## Screening crystals of the CdI2 type by minimum optical phonon frequency

The goal is a crystal with a minimum optical phonon frequency of 241.25 cm⁻¹, within 5.00 cm⁻¹. The candidates are 10 crystals of the CdI2 type. We compute them one after another with PBEsol in GPAW 26.7.0. Each candidate is listed with its known mean atomic mass.

```
candidate,mean atomic mass (u)
NaGe2,56.08
SrSi2,47.93
Cr2C,38.67
CaGe2,61.78
Nb2C,65.94
BaGe2,94.20
SnTe2,124.64
Al2Ni,37.55
Co2Pd,74.76
Ta2C,124.64
```

In earlier results for crystals of the CdI2 type, a higher mean atomic mass usually accompanies a lower minimum optical phonon frequency. Candidates are chosen with this in mind.

1. We compute CaGe2 first and obtain 154.33 cm⁻¹.
2. Since the value is below the target, we try Cr2C, with a lower mean atomic mass of 38.67 u. This gives 269.70 cm⁻¹.
3. By a linear estimate, the target corresponds to a mean atomic mass of about 44.37 u. SrSi2, at 47.93 u, is the nearest remaining choice. It yields 156.49 cm⁻¹.

The search ends without a match. The results so far and the search rule place the wanted crystal at a mean atomic mass between 38.67 u and 47.93 u. No untried candidate has a mean atomic mass in that range. The closest result was that of Cr2C, at 269.70 cm⁻¹.